The band gap of ZnBeTe2 (P-4m2) should come to 2.464 eV, within 0.020 eV. The biaxial strain in the (001) plane that achieves this is sought with HSE06@PBE in GPAW. These calculations used structures already relaxed with PBEsol. At -1.5, -0.75, 0, +0.75 and +1.5 % a run is possible, and at no other setting.

The first run, at 0 %, gives 2.376 eV. That is too low. One run cannot show which way to go, so a second one follows at +1.5 %. It gives 2.541 eV.

Drawing a straight line through the last two results puts the target at about +0.80 %. The run at +0.75 %, the nearest setting, gives 2.458 eV. Close enough to 2.464 eV. The search stops after three runs.

For reference, the runs in the order they were carried out:

| strain (%) | band gap (eV) |
|---|---|
| 0 | 2.376 |
| 1.5 | 2.541 |
| 0.75 | 2.458 |